Finding the pressure at which Al2B3P2N3 (Cm) reaches a set mean nearest-neighbour distance

For Al2B3P2N3 (Cm) I look for the pressure that brings the mean nearest-neighbour distance to 1.6959 Å, give or take 0.0020 Å, using PBE in the unnamed code. My calculations are restricted to 0, 5, 10, 15 and 20 GPa, so the answer has to come from those runs.

I start at 5 GPa, which gives 1.7064 Å. The last result is too high, and pressure usually brings the atoms closer together. I therefore chose 10 GPa as the next setting. Result: 1.6950 Å. This is close enough to 1.6959 Å, and the search ends. From interpolation between the runs, 1.6959 Å itself would fall at about 9.61 GPa.